The task is to find a crystal with a surface energy of 1.97 J/m², within 0.06 J/m², among 11 films with (10-10) faces that contain platinum. Calculations run one by one with PET-OMat-S in UPET.

Earlier calculations give the mean nearest-neighbour distance for every candidate. These values are listed here.

\begin{tabular}{lrrr}
\hline
candidate & crystal structure & film & mean nearest-neighbour distance (Å) \\
\hline
PtRh(10-10) & R-3m & 3.9 Å & 2.630 \\
PtTe(10-10) & NiAs type & 18.3 Å & 2.805 \\
PdPtSi(10-10) & P-62m & 16.8 Å & 2.434 \\
AuPt(10-10) & R-3m & 5.7 Å & 2.726 \\
NiPt(10-10) & R-3m & 3.9 Å & 2.492 \\
CuPt(10-10) & R-3m & 5.5 Å & 2.583 \\
PdPt2Sn6(10-10) & P-3m1 & 15.7 Å & 2.780 \\
Co2PtSi6(10-10) & P-3m1 & 6.6 Å & 2.311 \\
AgPtBi2(10-10) & P-3m1 & 11.5 Å & 2.828 \\
CoPt(10-10) & R-3m & 5.4 Å & 2.500 \\
NiCu3Pt2(10-10) & P-3m1 & 7.0 Å & 2.514 \\
\hline
\end{tabular}

For films with (10-10) faces that contain platinum, earlier results link mean nearest-neighbour distance and surface energy. A larger mean nearest-neighbour distance mostly means a lower surface energy. The next candidate is chosen on that basis.

1. Starting candidate: CuPt(10-10), with 1.82 J/m².
2. The value is too low, so the search moves to a smaller mean nearest-neighbour distance. NiCu3Pt2(10-10) has 2.514 Å, and its result is 1.79 J/m².
3. The result for NiCu3Pt2(10-10) moved away from the target, against the rule of thumb. The mean nearest-neighbour distance is not all that counts. The search goes on. With the result below the target, NiPt(10-10) is calculated next, as its mean nearest-neighbour distance of 2.492 Å is smaller. This yields 1.94 J/m².

The target was 1.97 J/m². This crystal meets it. No further candidates are needed.